Sought: the biaxial strain in the (0001) plane at which MgZn2S3 (P3m1) has a minimum direct gap of 2.39 eV, within 0.01 eV. Calculated with PBEsol in FLEUR MaX-R8.1. Geometries come from a prior relaxation with LDA. The settings open to calculation are 0, +1, +2 and +3 %, and no others.

At 0 % the result is 2.41 eV.

Run one, at the limit of the range, gave too high a value, which leaves the settings on one side. Of these, +1 % is next and yields 2.35 eV. No available setting gives 2.39 eV within the tolerance. It falls between the results for 0 % and +1 %, and the closer of these is 0 %, with 2.41 eV. Linear interpolation suggests about +0.3 %.